This section locates, by r2SCAN calculations in GPAW, the biaxial strain in the (001) plane for which the volume per atom of HfSiC2 (P-4m2) equals 13.29 Å³ within 0.02 Å³. Calculations are available only at -0.75, 0, +0.75 and +1.5 %.

We begin at +0.75 %, which gives 13.23 Å³. The value so far is too low. Since stretching a crystal usually gives it more volume, the next run used +1.5 %, which gave 13.33 Å³. The search ends unsuccessfully: +0.75 % and +1.5 % are neighbours whose results enclose 13.29 Å³, yet both miss the tolerance. Interpolating linearly gives about +1.20 %. Of the two, +1.5 % is closer, at 13.33 Å³.